At which share of Sb replaced by As does the lattice parameter b of AlIn2BSb4 (Pmm2) reach 8.099 Å, within 0.008 Å? We answer this with MACE-MPA-0 calculations in MACE 0.3.16. The choice is restricted to the settings 0, 12.5, 62.5, 87.5 and 100 %, since runs are possible at these values only.

At 0 %, the starting point, the result is 8.719 Å.

Next came 62.5 %, which gave 8.104 Å. It was chosen because the first run, made at the outermost setting, had produced a value that was too high, leaving only the settings on one side. The result falls within the tolerance, which completes the search in two runs.